**Finding a target volume per atom among crystals of three elements**

Calculations with PET-OMAD-S in UPET 0.3.1 are used to identify which of 9 crystals of three elements reaches a volume per atom of 22.94 Å³, within 0.50 Å³, by taking the candidates one at a time. For each candidate, the mean atomic mass is known in advance, as shown in the following table.

\begin{tabular}{lrr}
\hline
candidate & structure & mean atomic mass (u) \\
\hline
ZrNbN2 & P-6m2 & 53.04 \\
Ba3CdF8 & Pm-3m & 56.37 \\
LiAlSi & P4/nmm & 20.67 \\
ZrHfC2 & C2/m & 73.43 \\
Ge2TeS & Cm & 76.23 \\
SiPb3S8 & R-3m & 75.51 \\
Al8CuAg3 & C222 & 50.25 \\
LuMg2B6 & Cmmm & 32.05 \\
Pb10SeS9 & C2/m & 121.98 \\
\hline
\end{tabular}

For crystals of three elements, earlier results suggest that the mean atomic mass and the volume per atom tend to rise together: a higher mean atomic mass mostly comes with a larger volume per atom. This guides the choice of candidates.

For the first candidate, ZrNbN2, the volume per atom is found to be 11.04 Å³. The result falls short of the target. We therefore choose Pb10SeS9, with its higher mean atomic mass of 121.98 u, and the calculation gives 26.00 Å³. Being above the target, the result points toward a lower mean atomic mass, so we calculate Ge2TeS (76.23 u) and find 23.05 Å³. With that, the search is over, since this crystal matches the target within the tolerance after three runs.